## Screening films with (11-20) faces for a target surface energy

Which of 16 films with (11-20) faces has a surface energy of 1.387 J/m², within 0.080 J/m²? The surface energy is calculated for one candidate at a time with PBEsol in GPAW 26.7.0. From earlier calculations, the mean nearest-neighbour distance of every candidate is already known, as listed below.

```
candidate,crystal structure,film,mean nearest-neighbour distance (Å)
Ga2InSbAs2(11-20),P3m1,8.4 Å,2.5147
AlGa4As5(11-20),R3m,4.0 Å,2.4089
AlAg(11-20),WC type,5.8 Å,2.6315
TiMoC2(11-20),R-3m,4.5 Å,2.0798
Cd2PCl(11-20),R3m,4.3 Å,2.4503
SrAl2Si2(11-20),P-3m1,8.4 Å,2.6005
ZnGeN2(11-20),R3m,6.4 Å,1.8493
MgCdTe2(11-20),R3m,9.2 Å,2.7490
WSiC2(11-20),P3m1,4.6 Å,1.8671
GePb(11-20),P3m1,3.9 Å,2.7686
Ca2TeSe(11-20),R3m,9.5 Å,2.8157
NaYSO(11-20),P3m1,4.2 Å,2.1605
Ti2Ga(11-20),P6_3/mmc,9.0 Å,2.6249
NaCrS2(11-20),P-3m1,7.0 Å,2.4042
Al2CoCu3(11-20),R-3m,5.8 Å,2.3343
Si2GeC(11-20),R3m,5.1 Å,1.9977
```

Earlier results for films with (11-20) faces show that those with a larger mean nearest-neighbour distance mostly have a lower surface energy. This guides the choice of candidates. A first calculation, for AlGa4As5(11-20), yields a surface energy of 0.579 J/m². With the value below the target, NaYSO(11-20) is tried next for its smaller mean nearest-neighbour distance of 2.1605 Å. The result is 0.464 J/m². The result for NaYSO(11-20) moved away from the target, against the rule of thumb, so the mean nearest-neighbour distance is not all that counts. The search continues. The next candidate, ZnGeN2(11-20), has a smaller mean nearest-neighbour distance (1.8493 Å), as the last result was too low. It gives 1.346 J/m². That is close enough to 1.387 J/m², so the search stops after three runs.